Which of 9 films that contain magnesium has an ionisation energy of 6.015 eV, within 0.040 eV? We calculate the ionisation energy candidate by candidate with LDA in CP2K 2026.2. Before these calculations, we relax the crystal structures with r2SCAN. The following table gives the band gap of the candidates, as obtained in earlier calculations.

```
candidate	crystal structure	film	band gap (eV)
Mg2Ge(111)	antifluorite	7.4 Å	0.7
MgZn2Te3(11-20)	P3m1	6.5 Å	1.8
NaMgF3(001)	Pnma	10.7 Å	5.7
Cs2MgCdBr6(10-10)	P-3m1	6.6 Å	3.4
MgCdSe2(11-20)	R-3m	7.9 Å	0.4
MgS2(11-20)	R-3m	3.9 Å	1.5
Mg2PCl(11-20)	P-6m2	13.4 Å	1.0
MgTiO3(0001)	R-3	13.9 Å	3.5
MgO(110)	rock salt	19.3 Å	2.0
```

Earlier results indicate that, among films that contain magnesium, the ionisation energy is mostly higher when the band gap is larger. We let this guide the search.

The first candidate is MgCdSe2(11-20), and its ionisation energy comes out as 5.221 eV. This is too low, so we take a crystal with a larger band gap next: MgS2(11-20), whose band gap is 1.5 eV. It gives 5.745 eV. Drawing a straight line through the last two results, we expect the target at a band gap of about 2.1 eV. The nearest candidate left is MgO(110) (2.0 eV), which yields 4.917 eV. With MgO(110) we move away from the target despite its band gap. We keep searching. Since the result is too low, we go to a larger band gap: Cs2MgCdBr6(10-10), at 3.4 eV, gives 6.011 eV. With its value inside the tolerance around the target of 6.015 eV, this crystal completes the search after four runs.